**Screening crystals with the rock-salt structure for a given longitudinal speed of sound**

Here 9 crystals with the rock-salt structure are screened for a longitudinal speed of sound of 7.94 km/s, within 0.20 km/s. The longitudinal speed of sound of each candidate is computed separately with optPBE-vdW in VASP. The candidates are listed below together with their mean nearest-neighbour distance. Each value is taken from earlier calculations.

| candidate | mean nearest-neighbour distance (Å) |
|---|---|
| CO | 2.006 |
| PbO | 2.639 |
| TiN | 2.130 |
| CdO | 2.395 |
| VN | 2.066 |
| SrO | 2.603 |
| CaO | 2.419 |
| MgO | 2.122 |
| BaO | 2.788 |

For crystals with the rock-salt structure, earlier results link mean nearest-neighbour distance and longitudinal speed of sound. Those with a larger mean nearest-neighbour distance mostly have a lower longitudinal speed of sound. This relation guides the choice. The first calculation is for MgO. It yields a longitudinal speed of sound of 9.58 km/s. The result is above the target. The next candidate, CaO, has a larger mean nearest-neighbour distance of 2.419 Å and gives 7.99 km/s. This crystal is therefore the one that was sought.